Task: find the biaxial strain in the (10-10) plane at which the volume per atom of Si2GeSn3 (P3m1) reaches 28.89 Å³, within 0.04 Å³. Calculations use PBE in GPAW 26.7.0. The available settings are limited to -1, -0.5, 0, +0.5 and +1 %, and no runs are possible in between.

At 0 %, the first calculation yields 28.51 Å³.

Status: the value is too low. It is known that stretching a crystal usually gives it more volume. Setting +1 % lies on the side this indicates, and its result is 28.91 Å³. The search ends here, since the result is close enough to the target. Total: two runs.